We search 14 crystals of space group Immm for a minimum direct gap of 1.8 eV, within 0.2 eV. Each candidate needs its own calculation. These use HSE06@PBE in GPAW 26.7.0. Before these calculations, all structures were relaxed with r2SCAN.

For all candidates, the mean atomic mass is known in advance. It is listed below.

```
candidate  mean atomic mass (u)
CdPb2S3                     104
Hf3SiO8                      58
Pb5Se4S                     138
ZrGe2O6                      37
Pb3TeSe2                    151
MgZn3F8                      31
Sr2PdO3                      55
Lu2TaNbO8                    63
SiSn3O8                      43
MgZn3Cl8                     42
ZrHf2O6                      60
Ge2SnTe3                    108
HfSiSn2O8                    48
CsO                          74
```

The choice is guided by earlier results for crystals of space group Immm. In those, the mean atomic mass and the minimum direct gap mostly move in opposite directions. A higher mean atomic mass therefore points to a smaller minimum direct gap.

First comes ZrGe2O6. The calculated minimum direct gap is 2.7 eV. This is too high. So we pick a crystal with a higher mean atomic mass: Hf3SiO8, with 58 u. It gives 4.6 eV. Here the rule of thumb does not hold. The result for Hf3SiO8 went the wrong way. The mean atomic mass is not the only thing that counts. We try further candidates. We are above the target. Next is CdPb2S3, with a higher mean atomic mass of 104 u. Its result is 1.7 eV. The result is close enough to the target. This crystal is the answer.